## Identifying a crystal of specified longitudinal speed of sound among crystals of space group C2/m

Calculations with MACE-MPA-0, performed in MACE 0.3.16 for one candidate at a time, are used to find which of 9 crystals of space group C2/m has a longitudinal speed of sound of 4.281 km/s to within 0.100 km/s. For each candidate, the volume per atom is available from earlier calculations. The values are as follows.

```json
[
  {"candidate": "Ca10ZnCdO12", "volume per atom (Å³)": 13.728},
  {"candidate": "HfSi2Ge4SnO16", "volume per atom (Å³)": 9.961},
  {"candidate": "Ti3GeO8", "volume per atom (Å³)": 10.440},
  {"candidate": "Fe4NiPd2Pt", "volume per atom (Å³)": 13.442},
  {"candidate": "Zr2NbAl9", "volume per atom (Å³)": 16.537},
  {"candidate": "Ta3Nb4C7", "volume per atom (Å³)": 11.337},
  {"candidate": "Co3Pd2", "volume per atom (Å³)": 12.981},
  {"candidate": "NaLaSn2O6", "volume per atom (Å³)": 17.902},
  {"candidate": "CaCd2C3N6", "volume per atom (Å³)": 14.168}
]
```

In earlier results for crystals of space group C2/m, the crystals with a larger volume per atom mostly have a lower longitudinal speed of sound. The search makes use of this. Co3Pd2 is calculated first. Its longitudinal speed of sound is 5.376 km/s. This is too high, so a crystal with a larger volume per atom is taken next. The choice is CaCd2C3N6, with a volume per atom of 14.168 Å³, and it gives 5.471 km/s. With CaCd2C3N6, the result moves in the opposite direction to that suggested by the rule of thumb. The volume per atom is clearly not all that counts, and the search continues with the remaining candidates. Since the result is too high, the search moves to a larger volume per atom. The candidate Zr2NbAl9, whose volume per atom is 16.537 Å³, gives 7.674 km/s. The value obtained for Zr2NbAl9 runs counter to the rule of thumb and lies further from the target. Other influences besides the volume per atom are thus at work, and the search goes on. As the result exceeds the target, the next candidate should have a larger volume per atom. NaLaSn2O6, at 17.902 Å³, is chosen and yields 4.263 km/s. It is thus the crystal that was sought, and the search ends here.